Target: band gap of 2.62 eV, within 0.20 eV, among 14 crystals of space group I4_1/a. Method PBEsol, program SIESTA 5.4.2, one candidate per run. From earlier calculations, the mean nearest-neighbour distance is available for every candidate. These values are tabulated below.

| candidate | mean nearest-neighbour distance (Å) |
|---|---|
| LaNbSe4 | 2.53 |
| HfSnO4 | 2.04 |
| LaNbS4 | 2.40 |
| CaWO4 | 1.91 |
| In4Au | 2.86 |
| SrAu2S4 | 2.46 |
| LiLuF4 | 1.96 |
| ScVO4 | 1.81 |
| AuSn4 | 2.89 |
| CaWS4 | 2.32 |
| SrAu2Se4 | 2.60 |
| NaReO4 | 1.87 |
| TaAlO4 | 1.83 |
| LaNbO4 | 1.98 |

For crystals of space group I4_1/a, a larger mean nearest-neighbour distance has mostly been found together with a smaller band gap in earlier results. The next candidate was selected on this basis.

First run, CaWS4: band gap 0.73 eV.

Since the result is too low, LaNbO4 follows, its mean nearest-neighbour distance being smaller at 1.98 Å. It gives 3.99 eV.

Linear estimate: mean nearest-neighbour distance about 2.12 Å. The closest remaining candidate is HfSnO4, at 2.04 Å. Result: 2.76 eV.

The crystal sought is therefore this one. No further candidates were examined.